The search covers 9 crystals of space group Amm2. Target: a mean nearest-neighbour distance of 2.035 Å, within 0.030 Å. Each run is one r2SCAN calculation in VASP 6.6.1 for one candidate.

Known in advance: the mean atomic mass of each candidate. Here it is:

| candidate | mean atomic mass (u) |
|---|---|
| Si5Sn3 | 62.07 |
| TiAl4Mo | 41.96 |
| AlGa2SbP4 | 51.51 |
| Zr3V2MoSi3 | 61.75 |
| NbV2CN2 | 39.14 |
| ZnCd3Se4 | 89.81 |
| Cd2Pb2TeSeS2 | 113.74 |
| ScCuSn2O6 | 44.19 |
| Mn2SeSO8 | 29.07 |

We use a trend from earlier results. In crystals of space group Amm2, the mean nearest-neighbour distance is mostly larger when the mean atomic mass is higher. We start with Cd2Pb2TeSeS2. The result is 2.700 Å. Above the target. Next candidate: Zr3V2MoSi3, with a lower mean atomic mass of 61.75 u. Result: 2.626 Å. This is too high. So the next crystal should have a lower mean atomic mass. We take NbV2CN2, with mean atomic mass 39.14 u. It gives 2.036 Å. The result is within the tolerance of the target. We have found the crystal.